Selecting from crystals of space group P-6m2 that contain sulfur by degree of spin polarisation near the Fermi level

The task is to find which of 9 crystals of space group P-6m2 that contain sulfur has a degree of spin polarisation near the Fermi level of 14.81 %, within 1.00 %. The degree of spin polarisation near the Fermi level is calculated for one candidate at a time, with rev-vdW-DF2 in VASP 6.6.1. Earlier calculations give the mean nearest-neighbour distance for every candidate. They are listed below.

| candidate | mean nearest-neighbour distance (Å) |
|---|---|
| VSbS4 | 2.521 |
| VWS4 | 2.383 |
| TaReSe2S2 | 2.501 |
| Fe2SeSO | 2.196 |
| TaFeTe2S2 | 2.561 |
| VWSe2S2 | 2.450 |
| FeSbTe2S2 | 2.782 |
| ReSnTe2S2 | 2.685 |
| VWTe2S2 | 2.559 |

Within crystals of space group P-6m2 that contain sulfur, the degree of spin polarisation near the Fermi level is mostly lower where the mean nearest-neighbour distance is larger. This rule from earlier results directs the search. The search starts with VWTe2S2. The result is 26.83 %. The value is above the target. The next candidate should have a larger mean nearest-neighbour distance. ReSnTe2S2 has 2.685 Å, and it gives 3.68 %. A linear estimate gives about 2.624 Å for the mean nearest-neighbour distance. Among the remaining crystals, TaFeTe2S2 at 2.561 Å is nearest. It gives 10.23 %. This search found no crystal that meets the target of 14.81 %. After three runs, the expected mean nearest-neighbour distance lies between 2.559 Å and 2.561 Å. None of the candidates not yet tried has a value there. The closest result came from TaFeTe2S2, at 10.23 %.